**Finding a crystal with a set defect formation energy among arsenic vacancies in crystals that contain arsenic**

The question is which of 10 arsenic vacancies in crystals that contain arsenic has a defect formation energy of 1.5 eV, within 0.1 eV. The defect formation energy is calculated with MACE-MPA-0+D3(BJ) in MACE 0.3.16, one candidate at a time.

Input data: the outward shift of the neighbours of each candidate, from earlier calculations.

| candidate | crystal structure | defect | mean outward shift of neighbours (Å) |
|---|---|---|---|
| Ga3In4As7 | R3m | As vacancy (site 4 of 7), cell of 41 atoms | -0.450 |
| In5Sb2As3 | R3m | As vacancy (site 3 of 3), cell of 29 atoms | -0.491 |
| BAsO4 | I-4 | As vacancy, cell of 29 atoms | -0.448 |
| Ga4In3As7 | R3m | As vacancy (site 1 of 7), cell of 41 atoms | -0.530 |
| B6As | R-3m | As vacancy, cell of 55 atoms | 0.048 |
| Al5AsP4 | I-4 | As vacancy, cell of 39 atoms | -0.400 |
| GaIn4As5 | R3m | As vacancy (site 1 of 5), cell of 29 atoms | -0.536 |
| Ga3As2P | P3m1 | As vacancy (site 2 of 2), cell of 23 atoms | -0.440 |
| Al3BAs4 | R3m | As vacancy (site 4 of 4), cell of 31 atoms | -0.381 |
| AlInAs2 | P-4m2 | As vacancy, +2.4% biaxial strain in the (001) plane, cell of 31 atoms | -0.438 |

Earlier results cover arsenic vacancies in crystals that contain arsenic. Within this group, the defect formation energy is mostly higher when the outward shift of the neighbours is larger. This trend guides the next choice.

First, the As vacancy in B6As is tried. Its defect formation energy is 4.4 eV. The value lies above the target. So the next candidate should have a smaller outward shift of the neighbours. The As vacancy in Al3BAs4 is chosen, at -0.381 Å. Its result is 2.9 eV. Too high. The next pick is the As vacancy in In5Sb2As3, whose outward shift of the neighbours is smaller, at -0.491 Å. It gives 1.5 eV. This crystal matches the target of 1.5 eV. The search is complete after three runs.